The question here is at which biaxial strain in the (010) plane the in-plane stress of In4NiAg6Au (Cm) reaches 1.187 GPa, within 0.200 GPa, and we answer it with PET-OMAD-S calculations in UPET 0.3.1. Now, runs can be done at -2, -1, +1 and +2 %, but not at any other setting.

First we try -1 %. That gives -1.335 GPa. What we have so far is too low. Physics helps here: more stretching needs more tensile stress. Following that, the next setting is +1 %, and it gives 1.151 GPa. So we have hit the target of 1.187 GPa within the tolerance, and it took two runs in total.